The task is to find the pressure that brings the lattice parameter a of Ti4IrW3Si8 (Pm) to 5.794 Å, within 0.007 Å. Each run is an LDA calculation in SIESTA. Runs are available only at 0, 4, 8 and 12 GPa.

First run: at 0 GPa, the result is 5.941 Å.

So far the value is too high. We know that pressure usually shortens the lattice parameters. The search therefore moves to 4 GPa. The result is 5.886 Å.

Fitting a straight line to the last two runs gives about 10.7 GPa. So the next run is at 12 GPa. It gives 5.793 Å.

That result is close enough to the target of 5.794 Å. The search stops here.

Here is the full list of runs, in the order in which they were made.

| pressure (GPa) | a (Å) |
|---|---|
| 0 | 5.941 |
| 4 | 5.886 |
| 12 | 5.793 |